I am searching for the biaxial strain in the (001) plane that brings the density of Cd2HgTe3 (I-4m2) to 6.433 g/cm³, within 0.005 g/cm³. Each run is an r2SCAN calculation in VASP. My runs have to be done at one of -2.4, -1.6, -0.8 and 0 %.

First setting tried: 0 %. Result: 6.323 g/cm³. So far the result is too low. I know that stretching a crystal usually lowers its density, so the next setting to try was −1.6 %. It gave 6.392 g/cm³. The linear estimate from the last two runs is about −2.55 %. I used −2.4 %, the closest setting, and got 6.431 g/cm³. Close enough to 6.433 g/cm³. Search done.